The aim is to find the strain along [0001] under uniaxial stress at which Ge3Sn2C3 (P3m1) has a density of 6.08 g/cm³, to within 0.01 g/cm³. I use rev-vdW-DF2 in VASP. I can run calculations only at the following settings: 0, +1.2, +2.4 and +3.6 %.

Starting at 0 %, I get 6.22 g/cm³. The value so far is too high. Since stretching a crystal usually lowers its density, I moved to +2.4 %, which gives 6.08 g/cm³. That is within the tolerance, so the search ends here.